**Li2Pd3SN8 (R-3m): finding the share of Pd replaced by Pt that gives the wanted mean nearest-neighbour distance**

This entry records a search over share of Pd replaced by Pt for Li2Pd3SN8 (R-3m). The target is a mean nearest-neighbour distance of 1.892 Å, within 0.001 Å, and each run is an r2SCAN calculation in the unnamed plane-wave code. The available runs cover 0, 33.3, 66.7 and 100 % and nothing in between.

Starting at 0 %, I obtain 1.881 Å.

My first run used a setting at one end of the available range, and the value came out too low. That left only the settings on one side. I ran 66.7 % next, and it gave 1.892 Å. That is within the tolerance, so I ended the search here after two runs.